To find which of 12 crystals that contain zinc reaches a minimum direct gap of 3.8 eV, to within 0.1 eV, the candidates go through PBEsol+D3(BJ) calculations in VASP one at a time. What is known in advance is the mean atomic mass of each candidate, given in the following table.

\begin{tabular}{lr}
\hline
candidate & mean atomic mass (u) \\
\hline
Mg3ZnGe2O8 (R-3m) & 29.4 \\
Mg3ZnSn2O8 (R-3m) & 36.0 \\
ZnSnO3 (R3c) & 46.4 \\
Zn5TeSe4 (I-4m2) & 77.0 \\
ZnBeS2 (P-4m2) & 34.6 \\
Mg3ZnSi2O8 (R-3m) & 23.0 \\
Mg2ZnCdSeS3 (Cm) & 50.2 \\
ZnCd3S4 (P-43m) & 66.4 \\
ZnGeAs2 (I-42d) & 72.0 \\
ZnS (wurtzite) & 48.7 \\
ZnCd3Te4 (P-43m) & 114.1 \\
Zn2In2S5 (R3m) & 57.9 \\
\hline
\end{tabular}

Earlier results for crystals that contain zinc show that those with a higher mean atomic mass mostly have a smaller minimum direct gap. This guides the choice of the next candidate. First up is Mg3ZnGe2O8, which gives 2.3 eV. The value is below the target, so the next choice is Mg3ZnSi2O8, with a lower mean atomic mass of 23.0 u, and it gives 3.8 eV. The value lies within the tolerance, which makes this crystal the answer to the search.